The question addressed here is which of 14 crystals of space group P3m1 has a minimum direct gap of 1.026 eV, within 0.070 eV. The minimum direct gap is calculated with rSCAN in GPAW, one candidate at a time. All values refer to crystal structures that had been relaxed with r2SCAN in an earlier step. Prior to the search, the mean atomic mass of each candidate is known. These values are given below.

```
candidate	mean atomic mass (u)
Al2BAs3	48
AlInSbP	74
GaAlP2	40
Cd6TeSeS4	84
Si5Sn	43
YAgTe2	113
Al2GaAsP2	43
Ge3TeSeS	76
AlIn2AsP2	66
GeC5	22
Al2GaInP4	45
Sn3TeSeS	99
Cd3TeS2	88
Al3BiSbAs	81
```

Among crystals of space group P3m1, a higher mean atomic mass has mostly gone with a smaller minimum direct gap in earlier results, and the search makes use of this.

For Al2GaInP4, the first candidate, the calculated minimum direct gap is 1.514 eV. Since the value is too high, a candidate with a higher mean atomic mass follows, namely AlIn2AsP2 with 66 u. The calculation gives 1.074 eV. This identifies the crystal sought, after two runs.